This search finds the biaxial strain in the (001) plane that gives ZrO2 (Pca2_1) a volume per atom of 11.39 Å³, within 0.02 Å³. Each run is a PBEsol calculation in VASP 6.6.1. No setting other than -1, -0.5, 0, +0.5 and +1 % can be run.

The first run, at 0 %, gives 11.24 Å³.

So far the result is too low. Because stretching a crystal usually gives it more volume, the search moves to +0.5 %. The result there is 11.31 Å³.

The linear estimate from the last two runs is about +1.07 %. The closest setting available is +1 %, which gives 11.39 Å³.

That result meets the target of 11.39 Å³ within the tolerance. The search stops after three runs.